## Finding the pressure at which HgTe (P3_221) reaches a given band gap

At which pressure does the band gap of HgTe (P3_221) come to 1.727 eV, to within 0.020 eV? We answer this question with PBE0@PBE calculations in GPAW 26.7.0. It should be mentioned that the crystal structures had been relaxed with r2SCAN before these values were calculated. Runs may be carried out at 0, 0.5, 1 and 2 GPa, and at no other settings.

We begin at 0.5 GPa, which yields 1.542 eV. The value falls short of the target, but one run does not tell us which way to proceed. We therefore try 1 GPa, which gives 1.452 eV.

Drawing a straight line through the two most recent points, we expect the target at roughly −0.53 GPa. The closest setting we can use is 0 GPa. It gives 1.713 eV. This value is close enough to 1.727 eV, and the search is complete after three runs.